To find the biaxial strain in the (100) plane at which the volume per atom of ZrO2 (Pca2_1) comes to 11.446 Å³ (within 0.020 Å³), I ran PBEsol calculations in SIESTA. Keep in mind that calculations could only be done for 0, +1, +2 and +3 %.

The first run, at 0 %, gives 11.290 Å³.

The value so far is too low. Since stretching a crystal usually gives it more volume, the next setting to try is +1 %, which gave 11.436 Å³. That matches 11.446 Å³ within tolerance, so the search is done.